# Crystals that contain potassium: a search by band gap

Here we have 10 crystals that contain potassium, and we look for one with a band gap of 0.827 eV, within 0.200 eV. The band gap is calculated for one candidate at a time with WC in GPAW. Here is the mean atomic mass of each candidate, which is already known:

| candidate | structure | mean atomic mass (u) |
|---|---|---|
| K2MoCl6 | Fm-3m | 43.0 |
| KNbO3 | cubic perovskite | 36.0 |
| K2Na2Br2O | I4/mmm | 42.9 |
| Rb2KBiF6 | Fm-3m | 53.3 |
| KCaBi | P4/nmm | 96.1 |
| KZnBi | P4/nmm | 104.5 |
| KNaTe | Pnma | 63.2 |
| KMgP | P4/nmm | 31.5 |
| KPH2SO3 | Cm | 19.0 |
| KSnSb | P6_3mc | 93.2 |

Here is a helpful pattern from earlier results: among crystals that contain potassium, the band gap mostly falls as the mean atomic mass rises. So we let the mean atomic mass guide our choice.

We start with KNbO3. Its band gap comes out as 1.526 eV.

The value is above the target. We move to a higher mean atomic mass and pick Rb2KBiF6, with 53.3 u, which gives 4.742 eV.

Here the rule of thumb fails, since Rb2KBiF6 gives a value further from the target. The mean atomic mass is not all that matters, so we keep searching. We are above the target, which points to a higher mean atomic mass. The next candidate is KZnBi, with a mean atomic mass of 104.5 u, and it gives 0.000 eV.

The linear estimate from the last two results is a mean atomic mass of about 95.6 u. Among those left, KCaBi is nearest at 96.1 u, and its result is 0.965 eV.

So this is the crystal we were looking for, and the search stops here after four runs.